The aim is to find the biaxial strain in its plane at which ZrHfSe4 (single layer) has a mean nearest-neighbour distance of 2.6783 Å, to within 0.0009 Å. Calculations were performed with PBEsol using GPAW. Calculations are available only at the following settings: 0, +0.8, +1.6 and +2.4 %.

The search begins at 0 %, where the result is 2.6615 Å.
As stretching a crystal usually moves its atoms apart, and the value obtained so far was too low, the search continued with +0.8 %. The result was 2.6673 Å.
A linear estimate from the last two results places the target near +2.32 %. The closest setting, +2.4 %, gives 2.6789 Å.
With this result the target of 2.6783 Å is met within the tolerance, and the search ends.